Search over share of As replaced by N for GaAs (zinc blende): the mean nearest-neighbour distance should come to 2.4806 Å within 0.0300 Å. Calculations: PBEsol, SIESTA 5.4.2. Runs are limited to 0, 25, 50, 75 and 100 %.

The first run, at 25 %, gives 2.2156 Å.

Too low. One run does not show which way to go, so a second run is made at 0 %: 2.4668 Å. This meets the target within the tolerance, and no further runs are needed.